**Sr2TiNbO6 (P4/mmm): choosing the biaxial strain in the (100) plane to reach a given volume per atom**

At what biaxial strain in the (100) plane does the volume per atom of Sr2TiNbO6 (P4/mmm) come to 12.719 Å³, within 0.020 Å³? Calculations with PBEsol in SIESTA provide the answer. Only a fixed set of settings could be run, namely 0, +0.8, +1.6 and +2.4 %.

The starting point was +2.4 %, where the value came out as 12.852 Å³.
It is known that stretching a crystal usually gives it more volume. Because the current value was too high, this pointed to +0.8 % as the next setting, and the run there gave 12.595 Å³.
From a straight line through the previous two runs, I estimated about +1.57 %. The nearest setting available was +1.6 %, where the value came out as 12.721 Å³.
Since this value lies within the tolerance, no further runs were needed, and the search took three runs in total.